**Tuning the maximum atomic spin moment of MnFe2 (C2/m) by strain along [001] under uniaxial stress**

The target was a maximum atomic spin moment of 1.404 μB for MnFe2 (C2/m), with a tolerance of 0.009 μB, and the setting to find was the strain along [001] under uniaxial stress. All runs used PBEsol in VASP. The calculations could only be run at -2.4, -1.2, 0, +1.2 and +2.4 %.

The first run, at 0 %, gave 1.451 μB. This was too high. With only one result I could not tell which way to move, so the second run was at -2.4 %, giving 1.358 μB. From a linear estimate based on the last two runs, the target lay at about -1.2 %. I used -1.2 %, the nearest setting available, and got 1.406 μB. That matched the target of 1.404 μB within the tolerance, so I stopped.

Below is the full list of runs, in the same order as they were made.

| strain (%) | max. spin moment of an atom (μB) |
|---|---|
| 0 | 1.451 |
| -2.4 | 1.358 |
| -1.2 | 1.406 |